A target minimum direct gap among crystals that contain germanium

The question here is which of 12 crystals that contain germanium has a minimum direct gap of 0.4 eV, within 0.1 eV. The minimum direct gap is calculated for one candidate at a time with optB88-vdW in SIESTA. The table below lists the mean nearest-neighbour distance of each candidate, taken from earlier calculations.

| candidate | structure | mean nearest-neighbour distance (Å) |
|---|---|---|
| Ge3SnI8 | P3m1 | 3.106 |
| GeSb4Te7 | P-3m1 | 3.069 |
| CdGeP2 | I-42d | 2.442 |
| Sc2Ge2Te5 | P-3m1 | 2.947 |
| Hf3GeO8 | Cm | 1.958 |
| Ge2SeS | Pmn2_1 | 2.561 |
| GeBi4Te7 | P-3m1 | 3.116 |
| Si2GeN4 | Pm | 1.773 |
| Ba2SiGeN4 | I-4 | 2.059 |
| Ge3SnS4 | Pm | 2.533 |
| SiGeO4 | P-3m1 | 1.673 |
| GeO2 | P4_2/mnm | 1.921 |

As earlier results for crystals that contain germanium show, those with a larger mean nearest-neighbour distance tend to have a smaller minimum direct gap, which serves as a guide in choosing candidates.

Starting with Si2GeN4, the calculation gives 3.5 eV. Next comes GeBi4Te7, chosen for its larger mean nearest-neighbour distance of 3.116 Å because the last result was too high, and it yields 0.5 eV. The tolerance is satisfied, which identifies this crystal as the one the search was looking for.